# Finding the strain along [100] under uniaxial stress that gives BaZn2As2 (Pnma) a target mean nearest-neighbour distance

We want the mean nearest-neighbour distance of BaZn2As2 (Pnma) to come to 2.6201 Å, give or take 0.0008 Å, and we look for the strain along [100] under uniaxial stress that does this. Each run is an LDA calculation in GPAW. The available settings are -3, -1.5, 0, +1.5 and +3 %, and no others can be used for a run.

Our first calculation is at 0 %. It gives 2.6119 Å.

So far the result is too low. We know that stretching a crystal usually moves its atoms apart, and this tells us which side to move to. The next setting is +3 %, and it gives 2.6199 Å.

That is within the tolerance, and the search ends here.